### Screening of crystals that contain yttrium for a target effective electron mass

It is to be found which of 12 crystals that contain yttrium reaches an effective electron mass of 0.493 mₑ to within 0.050 mₑ. For this, r2SCAN calculations in the unnamed code are run on one candidate at a time. The crystal structures had been relaxed with PBEsol before these calculations were made.

The following table lists the minimum direct gap of the candidates, taken from earlier calculations.

```
candidate          minimum direct gap (eV)
LaYAl2O6 (I-42m)                     4.219
YScInN3 (P3m1)                       2.444
YSc2GaSiO8 (Cm)                      4.128
LuYO2F2 (R3m)                        5.649
Y2TaNbO8 (C2)                        4.396
Y4AlGaIn4N10 (Pm)                    2.109
YAlGaN3 (P3m1)                       2.249
YGaO3 (C2/m)                         3.646
Lu4Y2O9 (R3)                         4.865
LaLuY2O6 (Pm)                        4.624
YNbO4 (P2_1)                         3.341
LaYSiGeO7 (P1)                       5.029
```

Earlier results for crystals that contain yttrium show that those with a larger minimum direct gap mostly have a larger effective electron mass. This trend is used to guide the choice of candidates. A first calculation was made for Y4AlGaIn4N10, giving 0.210 mₑ. The value is too low. The search moves to a larger minimum direct gap. For YScInN3, with 2.444 eV, the result is 0.489 mₑ. The target of 0.493 mₑ is met by this crystal, so the search is ended here.